The task is to pick, from 10 crystals of space group P3m1, a crystal whose maximum zone-centre phonon frequency without LO shift is 245 cm⁻¹, give or take 10 cm⁻¹. Each candidate is calculated in turn with PET-OMat-S, using UPET.

Earlier calculations give us the bulk modulus of every candidate. These values are collected in the following table.

```
candidate   bulk modulus (GPa)
Ti2CoCuSn2                 105
TaSi4C5                    200
MgCdSnS3                    64
Zn3HgTe3S                   42
NbVN                       225
Al6CoNiCu2                 119
Co2NiRh                    193
Ge3Pb                       44
Zr2NbCN2                   244
Sr2SbCl                     23
```

Earlier calculations on crystals of space group P3m1 show a trend that guides our choice: crystals of this kind with a higher bulk modulus mostly have a higher maximum zone-centre phonon frequency without LO shift.

We begin the search with TaSi4C5. The result is 848 cm⁻¹. The result is above the target. Moving to a lower bulk modulus leads to Sr2SbCl, whose bulk modulus is 23 GPa. The calculation gives 168 cm⁻¹. Since the value is too low, a crystal with a higher bulk modulus is chosen next. This is Ge3Pb, with 44 GPa, and it gives 246 cm⁻¹. The result for Ge3Pb, 246 cm⁻¹, meets the target of 245 cm⁻¹. The search is finished after three runs.